**Screening crystals of space group P3m1 that contain phosphorus for a set density**

Here we ask which of 12 crystals of space group P3m1 that contain phosphorus comes within 0.1 g/cm³ of a density of 3.6 g/cm³. Calculations with r2SCAN+D3(BJ) in GPAW are run for one candidate after another.

We already know the mean atomic mass of all candidates, as the following table shows.

| candidate | mean atomic mass (u) |
|---|---|
| Ga3As2P | 65.00 |
| Al3GaAs2P2 | 45.31 |
| Al2AsP | 39.96 |
| AlB5PN5 | 15.17 |
| Al2PN | 24.74 |
| Ga3AsP2 | 57.67 |
| Al3As2P | 43.63 |
| In2AsP | 83.88 |
| GaB2As2P | 45.36 |
| SnPBr | 76.53 |
| AlGaBP3 | 33.41 |
| In3AsP2 | 80.22 |

Earlier results for crystals of space group P3m1 that contain phosphorus show that those with a higher mean atomic mass mostly have a higher density as well. We use this to guide the choice among the candidates. We begin with Al2AsP, which gives 3.1 g/cm³. We are too low, which points to a crystal with a higher mean atomic mass. With 45.36 u, GaB2As2P fits, and it gives 4.8 g/cm³. A linear estimate from the last two results suggests a mean atomic mass of roughly 41.55 u. Al3As2P, with 43.63 u, is the nearest candidate left, and its result is 3.3 g/cm³. That is too low, so next we take a crystal with a higher mean atomic mass: Al3GaAs2P2, whose mean atomic mass is 45.31 u. It gives 3.5 g/cm³. That makes this crystal the one we wanted, and the search is done.